Searching crystals that contain aluminium for a given longitudinal speed of sound

Consider 12 crystals that contain aluminium. Using PBE in CP2K, we calculate the longitudinal speed of sound candidate by candidate until one reaches 5.695 km/s within 0.200 km/s. The table below lists, for each candidate, the volume per atom obtained in earlier calculations.

| candidate | structure | volume per atom (Å³) |
|---|---|---|
| AlN | wurtzite | 10.6 |
| CsAlS2 | Fd-3m | 33.2 |
| Al3SbAs2 | P3m1 | 25.7 |
| Sc4Al3Ru | Im-3m | 18.6 |
| AlRh | CsCl type | 13.6 |
| AlSb | zinc blende | 30.4 |
| Sc2AlN3 | P-3m1 | 10.5 |
| MnAlCoSi | F-43m | 11.1 |
| Al3RhN | Pm-3m | 12.4 |
| Al2CuRh | P4/mmm | 13.5 |
| Al2CuRh | P2/m | 14.0 |
| AlGaSbP | Pmm2 | 25.3 |

For crystals that contain aluminium, earlier results indicate that volume per atom and longitudinal speed of sound mostly run against each other. A larger volume per atom tends to mean a smaller value of longitudinal speed of sound, and we let this steer the search.

We start with Sc2AlN3, for which the calculation gives 9.796 km/s.

Since the result is too high, we choose AlSb, whose volume per atom of 30.4 Å³ is larger. The calculation gives 4.670 km/s.

The straight line through the two latest results meets the target at a volume per atom of about 26.4 Å³. Among the remaining crystals Al3SbAs2, with 25.7 Å³, is closest, and its result is 5.304 km/s.

A linear estimate from the last two points places the target at a volume per atom of roughly 22.8 Å³. We therefore take AlGaSbP (25.3 Å³), the nearest of those left, and obtain 5.175 km/s.

With AlGaSbP the value moved the wrong way, which shows that the volume per atom is not the only thing that matters. We carry on. Since the result is too low, we choose Al2CuRh (P2/m), whose volume per atom of 14.0 Å³ is smaller. The calculation gives 5.764 km/s.

This crystal is therefore the one we were looking for.